Target: a work function of 6.7 eV, within 0.1 eV. Candidates: 12 films that contain bismuth. Method: PBE in VASP, one candidate per run.

Values of mean nearest-neighbour distance for each candidate, from earlier calculations, are listed below.

| candidate | crystal structure | film | mean nearest-neighbour distance (Å) |
|---|---|---|---|
| CaMnBi2(100) | P4/nmm | 6.8 Å | 2.983 |
| ZnBi2O6(001) | P4_2/mnm | 14.9 Å | 2.090 |
| Rb2NaBi3(110) | – | 7 Å, Rb at the surface | 3.451 |
| Bi4Te3(11-20) | R-3m | 6.7 Å | 3.048 |
| MgZr2TiBi2(100) | Immm | 4.2 Å | 2.963 |
| MgNiBi(110) | half-Heusler | 6.7 Å | 2.649 |
| LuScBiSb(11-20) | – | 9 Å, Bi at the surface | 2.933 |
| BiSbTe2Se(010) | Cm | 6.4 Å | 2.819 |
| LaBi3(111) | Cu3Au type | 11.6 Å | 3.375 |
| AlWBi(100) | I4mm | 8.8 Å | 2.712 |
| In5Bi2As3(001) | – | 14 Å, Bi at the surface | 2.856 |
| InBBiAs(11-20) | R3m | 6.2 Å | 2.283 |

The selection uses a trend from earlier results for films that contain bismuth: where the mean nearest-neighbour distance is larger, the work function is mostly smaller.

1. The search starts with MgZr2TiBi2(100), which gives 3.6 eV.
2. Too low. Moving to a smaller mean nearest-neighbour distance, the next run is ZnBi2O6(001) (mean nearest-neighbour distance 2.090 Å), with a result of 6.7 eV.

With this result the target of 6.7 eV is met. This is the crystal sought.